# Memo: biaxial strain in the (110) plane needed to reach a target volume per atom for WSi2 (I4/mmm)

To find the biaxial strain in the (110) plane that brings the volume per atom of WSi2 (I4/mmm) to 13.60 Å³ (within 0.01 Å³), a series of SevenNet-l3i5 calculations was run in SevenNet 0.13.0. Only the following settings can be checked: -0.5, 0, +0.5 and +1 %.

A first calculation at 0 % returns 13.70 Å³.
Current result: too high. It is known that stretching a crystal usually gives it more volume. That points to −0.5 %, which gives 13.60 Å³.
The result meets the target (13.60 Å³) within tolerance. Search complete.